At which biaxial strain in the (0001) plane does Zn5Hg2TeS6 (R3m) attain a mean nearest-neighbour distance of 2.382 Å, within 0.001 Å? LDA calculations in SIESTA address this. The accessible settings are limited to -2, -1, 0, +1 and +2 %.

We start at 0 % and obtain 2.370 Å.

Physical reasoning sets the next step: stretching a crystal usually moves its atoms apart. As the value is too low, the search continues at +2 % and obtains 2.382 Å.

Agreement with the target of 2.382 Å is within the tolerance, which concludes the search after two runs.